For MgSe (wurtzite), the pressure is sought at which the isotopically pure lattice thermal conductivity at 300 K equals 10.67 W/(m K) to within 0.70 W/(m K). The isotopically pure lattice thermal conductivity at 300 K is calculated with PBEsol using VASP. Only the settings 0, 1.5, 3, 4.5 and 6 GPa were available for the calculations.

The series began at 0 GPa, with a result of 17.66 W/(m K). Because the first run was made at the extreme setting and its result was too high, the search can proceed in one direction only. The run at 1.5 GPa followed and gave 14.23 W/(m K). A linear estimate from the last two results places the target near 3.1 GPa. The run at 3 GPa, the closest setting available, gave 10.89 W/(m K). This result falls within the accepted tolerance around the target of 10.67 W/(m K). No further setting was tested.